### Selecting a crystal from crystals of four elements by its mean nearest-neighbour distance

The question is which of 13 crystals of four elements has a mean nearest-neighbour distance within 0.030 Å of 2.382 Å. Calculations with PBEsol+D3(BJ) in SIESTA 5.4.2 are made for one candidate after another. The mean atomic mass of each candidate is already known and listed below.

| candidate | structure | mean atomic mass (u) |
|---|---|---|
| Cd3Br2Cl2F2 | Fmmm | 67.33 |
| BaSrGe2O6 | Fm-3m | 46.62 |
| SrBiS2F | P4/nmm | 75.94 |
| SrBiSbO6 | P312 | 57.15 |
| Al4Sb2AsP | Pm | 57.17 |
| In4Sb2AsP | Pm | 101.09 |
| Zn2Al3InO8 | Cm | 32.47 |
| BaCaC2O6 | R-3m | 29.74 |
| In4SbAs2P | Amm2 | 95.23 |
| Bi4AsSe4Br | C2/m | 130.66 |
| MgCd3Se2S2 | R3m | 72.95 |
| NaZnHBr2 | Pmmm | 49.84 |
| Zn3Cd3Te5S | P3m1 | 100.29 |

Earlier results for crystals of four elements show that those with a higher mean atomic mass mostly have a larger mean nearest-neighbour distance. This guides the choice of candidates.

1. The search starts with BaSrGe2O6, which gives 2.091 Å.
2. A result that is too low calls for a higher mean atomic mass. The candidate MgCd3Se2S2 has 72.95 u. It yields 2.531 Å.
3. A straight line through the last two points indicates a mean atomic mass of about 64.03 u, and Cd3Br2Cl2F2, whose mean atomic mass of 67.33 u is the nearest among the rest, returns 2.364 Å.

The target was 2.382 Å, and this result lies within the tolerance. This crystal is therefore the one that was sought.